Which strain along [0001] under uniaxial stress gives Sc (hcp) a Drude plasma energy of 4.02 eV, within 0.02 eV? We address this with PBEsol calculations in the unnamed code. Calculations are available only at -4.5, -3, -1.5 and 0 %.

We start at 0 %. This gives 3.96 eV. Starting from the end of the range gives a value that falls short of the target. All remaining settings lie on one side. The next choice is -3 %, giving 4.15 eV. A straight line through the last two runs reaches the target near -0.9 %. The nearest available setting is -1.5 %. It gives 4.06 eV. The search ends without a setting inside the tolerance. The target, 4.02 eV, falls between the results of the neighbours -1.5 % and 0 %. Of these, -1.5 % is closer, at 4.06 eV. A linear estimate places the target at about -0.9 %.